Target: a Fermi velocity of 10.53 ×10⁵ m/s for ZrN (rock salt), within 0.01 ×10⁵ m/s. Setting varied: strain along [001] under uniaxial stress. Method: r2SCAN in Quantum ESPRESSO 7.5. The structures used here come from an earlier relaxation with PBEsol. Values are available at 0, +0.75, +1.5 and +2.25 %. Other settings have no entries.

The first run, at 0 %, gives 10.62 ×10⁵ m/s. The first run used a setting at one end of the range. Its result was too high. Only settings on one side are left. The next run uses +0.75 % and gives 10.53 ×10⁵ m/s. This is close enough to 10.53 ×10⁵ m/s. The search is complete.